The aim is to find, among 14 films with (110) faces, one with an ionisation energy of 7.790 eV ± 0.100 eV. Candidates are calculated one by one with PBE in Quantum ESPRESSO.

Earlier calculations provide the band gap for all candidates. They are listed here.

\begin{tabular}{lrrr}
\hline
candidate & crystal structure & film & band gap (eV) \\
\hline
Y2Si2O7(110) & – & 11 Å, O at the surface & 4.226 \\
Cs2HgO2(110) & I4/mmm & 6.4 Å & 2.096 \\
BN(110) & zinc blende & 5.1 Å & 2.574 \\
In2AsP(110) & I-42d & 4.3 Å & 1.671 \\
SnPbTe2(110) & P4/mmm & 13.0 Å & 0.742 \\
AgBiO2(110) & Pmc2\_1 & 3.5 Å & 1.847 \\
InSb(110) & zinc blende & 4.7 Å & 1.036 \\
MgSnP2(110) & I-42d & 4.2 Å & 1.544 \\
CsRbI2(110) & – & 11 Å, Rb at the surface & 3.334 \\
Si5S8O2(110) & – & 10 Å, O at the surface & 3.079 \\
InP(110) & – & 8 Å, P at the surface & 1.212 \\
ZrSiO4(110) & I4\_1/amd & 9.4 Å & 4.194 \\
Al2O3(110) & C2/m & 11.4 Å & 3.236 \\
ScAuSn(110) & half-Heusler & 4.6 Å & 0.378 \\
\hline
\end{tabular}

The choice is guided by earlier results for films with (110) faces. In these, the ionisation energy is mostly higher where the band gap is larger. First candidate: Cs2HgO2(110). Result: 3.467 eV. The value is below the target, so we pick a larger band gap. ZrSiO4(110) has 4.194 eV and gives 7.798 eV. This crystal is the one that was looked for.